The question is which of 10 crystals of three elements has a maximum atomic spin moment of 2.97 μB, within 0.20 μB. The maximum atomic spin moment is calculated with PBE+U in VASP, one candidate at a time. The candidates and their volume per atom, as known from earlier calculations, are set out below.

```
candidate,structure,volume per atom (Å³)
NaNi2O3,C2/m,9.92
Li4CrF7,F-43m,12.23
NiPt3O4,R-3,11.82
KCo3F10,Pma2,12.56
FeAg5F8,R-3m,17.31
FeI2O6,P2_1,16.08
Eu3Zn5Fe,R-3,22.67
Na2EuIn4,Cmcm,29.97
Gd3Au7Pt4,Pnnm,20.74
CrAg2F5,C2/c,14.60
```

Among crystals of three elements, a larger volume per atom has in earlier results mostly gone with a larger maximum atomic spin moment, which served as a guide in choosing the next candidate.

1. For Na2EuIn4, the first crystal calculated, the maximum atomic spin moment is 6.76 μB.
2. The result lies above the target, and the search moves to a smaller volume per atom. For Gd3Au7Pt4 (20.74 Å³) the calculation yields 6.90 μB.
3. The outcome for Gd3Au7Pt4 runs counter to the expected trend, so the volume per atom cannot be the sole guide. Since the value exceeds the target, the next candidate is NaNi2O3, whose volume per atom is smaller at 9.92 Å³. Its result is 1.72 μB.
4. A linear estimate from the two latest results places the target near a volume per atom of 12.53 Å³. The nearest remaining crystal is KCo3F10 (12.56 Å³), which yields 3.23 μB.
5. Drawing a straight line through the last two points suggests a volume per atom of roughly 12.11 Å³, and Li4CrF7, at 12.23 Å³, is the closest candidate left. Its value is 2.92 μB.

Its result meets the target of 2.97 μB within the tolerance, which identifies it as the crystal sought.